For NaPN2 (I-42d), the biaxial strain in the (001) plane is sought at which the mean nearest-neighbour distance equals 1.830 Å within 0.001 Å. The search uses PET-OMAD-S as implemented in UPET. Runs may be carried out at -2.4, -1.6, -0.8 and 0 %, and at no other settings.

Starting at 0 % yields 1.836 Å. It is known that stretching a crystal usually moves its atoms apart. With the present value too high, the search therefore moves to −1.6 %, which returns 1.823 Å.

A straight line through the last two runs reaches the target at about −0.74 %. The nearest available setting is −0.8 %, which gives 1.829 Å. The result is within tolerance, which concludes the search.

The table below gives each of the runs described above, in the order in which they were completed.

| strain (%) | mean nearest-neighbour distance (Å) |
|---|---|
| 0 | 1.836 |
| −1.6 | 1.823 |
| −0.8 | 1.829 |